Among 10 crystals that contain sulfur, we seek one whose minimum direct gap equals 2.888 eV within 0.090 eV. The minimum direct gap is computed with G0W0@PBE in VASP 6.6.1, for a single candidate per run. All structures come from a preceding relaxation carried out with PBEsol.

Before the search, the mean atomic mass of each candidate is available. The values are these:

| candidate | mean atomic mass (u) |
|---|---|
| CdS (P3m1) | 72.2 |
| CdHgS2 (P-4m2) | 94.3 |
| Zn3TeSeS (P3m1) | 72.5 |
| Mg2SeS (P4/mmm) | 39.9 |
| Ba2MgSO6 (Fm-3m) | 42.7 |
| LiHS (Ama2) | 13.3 |
| Tl3SbS3 (R3m) | 118.7 |
| MgHgS2 (P-4m2) | 72.3 |
| KLiS2 (P6_3/mmc) | 27.5 |
| Zn2SeS (Cm) | 60.4 |

Earlier results for crystals that contain sulfur show that those with a higher mean atomic mass mostly have a smaller minimum direct gap. This guides the choice of the next candidate.

The first calculation, for CdHgS2, gives 0.725 eV. The result is below the target. We therefore choose a candidate with a lower mean atomic mass, namely Ba2MgSO6 (42.7 u), and obtain 3.457 eV. The last two results, on a straight line, point to a mean atomic mass of roughly 53.4 u. Among those left, Zn2SeS is closest (60.4 u). Result: 2.826 eV. The search is complete: this is the crystal we were after, found after three runs.